Which of 9 crystals of the Cu3Au type that contain manganese has a maximum atomic spin moment of 2.13 μB, within 0.10 μB? The maximum atomic spin moment is calculated for one candidate at a time with PBEsol in VASP. Known mean nearest-neighbour distances from earlier calculations, one per candidate:

| candidate | mean nearest-neighbour distance (Å) |
|---|---|
| MnIr3 | 2.67 |
| MnBe3 | 2.28 |
| MnAu3 | 2.86 |
| Mn3Al | 2.54 |
| MnPd3 | 2.72 |
| Mn3Si | 2.50 |
| MnNi3 | 2.48 |
| MnPt3 | 2.74 |
| MnAg3 | 2.85 |

Earlier calculations on crystals of the Cu3Au type that contain manganese show mean nearest-neighbour distances and maximum atomic spin moments rising mostly together: a larger mean nearest-neighbour distance tends to come with a larger maximum atomic spin moment. The search relies on this.

For MnPt3, the first candidate, the calculated maximum atomic spin moment is 3.68 μB. The last result is above the target, so MnNi3 follows, whose mean nearest-neighbour distance of 2.48 Å is smaller. It yields 3.06 μB. The value is too high. Moving to a smaller mean nearest-neighbour distance, we take MnBe3, whose mean nearest-neighbour distance is 2.28 Å, and obtain 1.03 μB. No untried candidate has a mean nearest-neighbour distance between 2.28 Å and 2.48 Å, which is where the results and the search rule place the wanted crystal. The search therefore stops here. Of all results, the one for MnNi3 came closest, with 3.06 μB.